Pressure needed to reach a target lattice parameter a in Zr3HfN4 (P-3m1)

The task is to find the pressure at which Zr3HfN4 (P-3m1) has a lattice parameter a of 3.1410 Å, to within 0.0020 Å. The calculations use PBEsol in SIESTA 5.4.2. The data set covers the settings 0, 4, 8 and 12 GPa and no others.

We begin at 12 GPa, where the calculation gives 3.1136 Å. Because pressure usually shortens the lattice parameters, a result that is too low tells us which side to search on. The next run uses 8 GPa and gives 3.1273 Å. A straight line through the last two runs reaches the target at about 4.0 GPa. The nearest available setting is 4 GPa, which gives 3.1421 Å. Since this lies within the tolerance, the search is finished.